# A crystal with a chosen elastic constant C33 from among crystals that contain germanium

We search 13 crystals that contain germanium for one with an elastic constant C33 of 443.8 GPa (to within 10.0 GPa), calculating candidates one by one with PET-OMat-S in UPET 0.3.1. For each candidate, the mean nearest-neighbour distance is already known from earlier calculations:

```
candidate,structure,mean nearest-neighbour distance (Å)
LiAlGe,P4/nmm,2.6292
GeSnTeS,R3m,2.7973
Ge2SnN4,R3m,2.0019
Hf2SiGeO8,I-4m2,1.7714
ZnCu2GeSe4,I-4,2.4316
GePbTeS,R3m,2.8469
InNi4Ge,P-6m2,2.4381
PtIrSiGe,P4mm,2.4872
ZrCo6Ge5Sn,P-6m2,2.4752
Ta3GeSn2,P3m1,2.7078
NiIrGe,P6_3/mmc,2.5095
NbNiGe,P6_3mc,2.4905
Ti2VSi5Ge,I4mm,2.6280
```

For crystals that contain germanium, earlier results suggest that the elastic constant C33 is mostly lower where the mean nearest-neighbour distance is larger, and the search follows this trend. The first candidate is GePbTeS, with an elastic constant C33 of 31.5 GPa. The value is too low, and Hf2SiGeO8, having a smaller mean nearest-neighbour distance of 1.7714 Å, is therefore examined. It gives 444.3 GPa. With this result the crystal meets the target of 443.8 GPa, and we stop after two runs.